### The strain along [001] under uniaxial stress needed for a target density in BaSrHfTiO6 (Pmmm)

This search looks for the strain along [001] under uniaxial stress at which the density of BaSrHfTiO6 (Pmmm) hits 6.962 g/cm³ to within 0.005 g/cm³, using PBEsol as implemented in SIESTA. Calculations can be done at -1.5, -0.75, 0, +0.75 and +1.5 %, and at no other setting.

Starting point: 0 %, which gives 6.921 g/cm³. Our last value was too low, and since stretching a crystal usually lowers its density, we know where to look next. The run at −1.5 % gives 6.974 g/cm³. Since the results at −1.5 % and 0 % bracket the target, we pick −0.75 %, which lies between them, and get 6.948 g/cm³. We stop here with no setting that works. The results for −1.5 % and −0.75 % lie on either side of 6.962 g/cm³, and these two settings are next to each other, so there is nothing in between to try. Neither is within the tolerance. The closest is −1.5 %, giving 6.974 g/cm³, and a straight line between the two results crosses the target at about −1.15 %.